At what strain along the line at right angles to a shortest lattice vector under uniaxial stress does BiSbTe2Se (single layer) get a minimum direct gap of 1.307 eV, within 0.020 eV? Calculations with GLLB-SC in GPAW answer that. Before these runs, all structures were relaxed with r2SCAN. Keep in mind that calculations could only be done for 0, +1.5, +3 and +4.5 %.

Starting at 0 %, the result is 1.540 eV. With the first run at the end of the range already too high, the search could only move one way. Running +3 % gave 1.316 eV. Close enough: the result is within tolerance, and two runs were needed in total.